Searching crystals that contain fluorine for a wanted effective hole mass

Using VASP with PBE, I went through 15 crystals that contain fluorine one at a time to find one with an effective hole mass of 4.5 mₑ, within 0.2 mₑ.

The table lists the band gap of each candidate, known from previous calculations.

```
candidate	structure	band gap (eV)
TlBiF4	P-42_1m	3.73
BaBIF4	F-43m	4.90
Sr3PbF8	Pm-3m	5.24
Al4As3F3	Cm	1.90
Sr2CaMgF8	I4/mmm	6.15
LaLuY2N3F3	Pm	1.62
MgZnF4	I4_1/a	4.62
Ca3PF3	Pm-3m	2.34
BaCaCl2F2	R-3m	3.22
SrPbF4	R-3m	4.64
CsTlPb2F6	R3	3.48
MgF2	rutile	6.85
Ba3Mg2ZnB3O9F3	R3	3.95
Lu2Y2N3F3	Pm	1.97
Na3Ag2F5	Immm	0.99
```

Among crystals that contain fluorine, a larger band gap has mostly gone with a larger effective hole mass in earlier results, so the search uses that as a guide.

MgZnF4 goes first and comes out at 4.1 mₑ.

Too low. Going to a larger band gap, I picked BaBIF4 (4.90 eV), which gives 4.4 mₑ.

That matches the target of 4.5 mₑ, and the search is done after two runs.